## Selecting from crystals of space group Imm2 by band gap

Among 12 crystals of space group Imm2, we look for one whose band gap equals 6.08 eV to within 0.20 eV. The band gap is calculated with HSE06@PBE in GPAW, one candidate after another. The geometries entering these calculations come from a prior relaxation with r2SCAN. The mean atomic mass of each candidate is known beforehand and is listed below.

\begin{tabular}{lr}
\hline
candidate & mean atomic mass (u) \\
\hline
MgZn4O5 & 36.6 \\
Na2Bi2S3O & 72.0 \\
Al2GaAsP2 & 43.4 \\
ZnCdHgTe3 & 126.9 \\
Al2GaAs2P & 50.8 \\
Hf2SiGeO8 & 48.8 \\
Al5AsP4 & 33.4 \\
Ga3As2P & 65.0 \\
Mg2SiH2O5 & 15.9 \\
Si3Sn2O10 & 32.1 \\
Al4GaSb5 & 78.6 \\
B3AsP2 & 28.2 \\
\hline
\end{tabular}

Among crystals of space group Imm2, a higher mean atomic mass has mostly gone together with a smaller band gap in earlier results. We use this trend to decide which candidate to try next. The search opens with Al2GaAsP2, whose calculated band gap is 2.14 eV. To raise the result, a candidate with a lower mean atomic mass is selected: Mg2SiH2O5 (15.9 u), giving 6.19 eV. Since this is within the tolerance of the target, this crystal is the one we were looking for.